# Which of the crystals that contain cadmium reaches the target mean nearest-neighbour distance

Which of 15 crystals that contain cadmium reaches a mean nearest-neighbour distance of 2.6191 Å within 0.0060 Å? We answer this by calculating each candidate in turn with Stillinger-Weber in LAMMPS. We start from the mean atomic mass, which the table gives for each candidate.

| candidate | mean atomic mass (u) |
|---|---|
| Cd4HgTeSe4 (Cm) | 109 |
| Zn2Cd2TeSe3 (Pmm2) | 90 |
| Cd3HgS4 (Cm) | 83 |
| Cd3TeSeS (Cc) | 96 |
| Cd6TeSeS4 (P3m1) | 84 |
| CdHgTeSe (Pmm2) | 130 |
| ZnCdHg3Te4Se (Cm) | 137 |
| ZnCdHg2S4 (Pm) | 88 |
| Cd2Hg2Te3S (Pm) | 130 |
| Zn5CdHg2Te8 (Pm) | 116 |
| Cd3TeS2 (I-4m2) | 88 |
| CdHg2Se3 (C222) | 125 |
| Cd4HgTe4S (Imm2) | 119 |
| Cd4HgSe5 (R3m) | 105 |
| Cd6TeS5 (C2) | 80 |

Among crystals that contain cadmium, a higher mean atomic mass mostly goes with a larger mean nearest-neighbour distance, according to earlier results. The search uses this to pick the next candidate. The first candidate is Zn5CdHg2Te8, and its mean nearest-neighbour distance comes out as 2.6664 Å. Since the value lies above the target, we choose a lower mean atomic mass and calculate Cd4HgTeSe4 (109 u), which gives 2.6383 Å. From a linear estimate, the target lies at a mean atomic mass of about 104 u. Among the candidates left, Cd4HgSe5 is closest with 105 u, giving 2.6208 Å. That matches the target of 2.6191 Å, and the search stops after three runs.